The question is which thickness of a film with (10-10) faces gives LiGaS2 (P-3m1) a minimum direct gap of 1.67 eV, within a tolerance of 0.01 eV. Each step is a calculation with PW91, carried out in VASP. The structures themselves were not optimized in this step but had already been relaxed with PBEsol. Runs are available at 9.2, 12.2, 15.3 and 18.3 Å and at no other settings.

A first calculation at 18.3 Å yields 1.49 eV.

The search began at the edge of the range, where the result turned out too low. That narrowed the options to settings on one side only, and the following run, with 12.2 Å, gives 1.59 eV.

Heading the right way but not yet far enough, the search pushes on to 9.2 Å, where the result is 1.67 eV.

With that, the target of 1.67 eV is met within the tolerance, and three runs turned out to be enough.